Using VASP with r2SCAN, we search for the share of Pb replaced by Cd at which the density of PbSe (rock salt) equals 6.9 g/cm³ within 0.1 g/cm³. The runs are restricted to 0, 25, 50, 75 and 100 %, and no other settings can be used.

At 50 %, the first calculation gives 7.5 g/cm³. That value is too high, but a single run does not show in which direction to move. A second run at 0 % gives 8.1 g/cm³. A straight line through the last two runs reaches the target at about 100 %. The nearest available setting is 100 %, which gives 6.9 g/cm³. This is within the tolerance, so the search stops here.